Looking for the right band gap among crystals of two elements

Here we search for a band gap of 2.06 eV, within 0.20 eV, among 13 crystals of two elements. Candidates are calculated one at a time with PBE+SOC in Elk 10.4.9. All calculations start from structures relaxed beforehand with r2SCAN.

For every candidate, the mean atomic mass is known in advance. Here are the values:

\begin{tabular}{lr}
\hline
candidate & mean atomic mass (u) \\
\hline
BP (zinc blende) & 20.9 \\
KCl (rock salt) & 37.3 \\
RbBr (rock salt) & 82.7 \\
CsAu (CsCl type) & 164.9 \\
CaS (rock salt) & 36.1 \\
BaS (rock salt) & 84.7 \\
KI (rock salt) & 83.0 \\
LiCl (rock salt) & 21.2 \\
KF (rock salt) & 29.0 \\
SrO (rock salt) & 51.8 \\
BN (zinc blende) & 12.4 \\
KBr (rock salt) & 59.5 \\
PbS (rock salt) & 119.6 \\
\hline
\end{tabular}

We pick candidates with one trend in mind. In earlier results for crystals of two elements, a higher mean atomic mass mostly came with a smaller band gap.

For BN, our first candidate, the calculation gives 4.47 eV.

Since we are above the target, we move to a higher mean atomic mass and try KBr, with a mean atomic mass of 59.5 u. This gives 4.27 eV.

That is too high, so the next candidate should have a higher mean atomic mass: PbS, with 119.6 u. It gives 0.22 eV.

A straight line through the last two results puts the target at a mean atomic mass of about 92.3 u. Of the remaining candidates, BaS (84.7 u) comes nearest, and it gives 2.18 eV.

That meets the target of 2.06 eV within the tolerance, so this is the crystal we wanted.